Among 14 crystals of four elements, a crystal with a volume per atom of 25.4 Å³ is sought, with a tolerance of 0.7 Å³. Each candidate is calculated in turn, using RPBE in GPAW. The following table lists the mean atomic mass, which is known for every candidate.

```
candidate   structure  mean atomic mass (u)
Ba2SnPbO6       Fm-3m                    70
ZrHfTi2Si4         Pm                    60
ZrSi2GeO8        Cmm2                    29
Al2InSbAs2      I-4m2                    73
ZnCd2SeS2        P3m1                    72
ZnHgTeSe          R3m                   118
Al3GaAs2P2       Fmm2                    45
Li4Zn4AsP3      P-43m                    38
TiAlCoMo        F-43m                    57
Li2TaNbO6          R3                    38
Mg3SiGe2N6       P31m                    28
CaCdPCl          Pmm2                    55
Sc2AlBP4           Pm                    31
Ga2BSbP2         P3m1                    56
```

Among crystals of four elements, a higher mean atomic mass mostly goes with a larger volume per atom, as earlier results show. The search uses this to choose the next candidate. Beginning with Mg3SiGe2N6, the calculated volume per atom is 12.2 Å³. Being below the target, this calls for a candidate with a higher mean atomic mass. ZnCd2SeS2, at 72 u, gives 26.1 Å³. With this result, the target of 25.4 Å³ is met within the tolerance. The crystal sought has thus been found.